For WMoSe2S2 (P-6m2), the biaxial strain in the (0001) plane is sought at which a mean nearest-neighbour distance of 2.4478 Å is obtained, with a tolerance of 0.0006 Å. All runs were carried out with PBEsol+D3(BJ)-ATM in the unnamed plane-wave code. Runs can be carried out at -1, -0.5, 0, +0.5 and +1 % and at no other settings.

A first run at -0.5 % gives 2.4451 Å.
The last value was found to be too low. This points to the side of +0.5 %, because stretching a crystal usually moves its atoms apart, and a value of 2.4508 Å was obtained with that setting.
The last two runs define a straight line that meets the target near -0.03 %. The closest setting that can be used is 0 %, which gives 2.4479 Å.
The result therefore agrees with the target of 2.4478 Å within the tolerance, so no further runs were made. In total, three runs were required.